On the strain along [010] under uniaxial stress required for a specified volume per atom in W2MoSi5Ge (Cm)

This section seeks the strain along [010] under uniaxial stress for which W2MoSi5Ge (Cm) attains a volume per atom of 13.80 Å³, allowing a deviation of 0.01 Å³. The volume per atom is calculated with SevenNet-l3i5 using SevenNet. Runs were possible at -3, -2, -1 and 0 % only, and the discussion below is confined to these settings.

At 0 %, the initial calculation yields a value of 14.00 Å³. At −2 %, the calculation gives 13.86 Å³. This setting was selected because the preceding value was too high and because stretching a crystal usually gives it more volume. From the last two runs, a linear estimate gives about −2.9 %. Of the available settings, −3 % lies closest, and it yields 13.80 Å³. The value of 13.80 Å³ obtained at −3 % meets the target. The search thus concludes after three runs.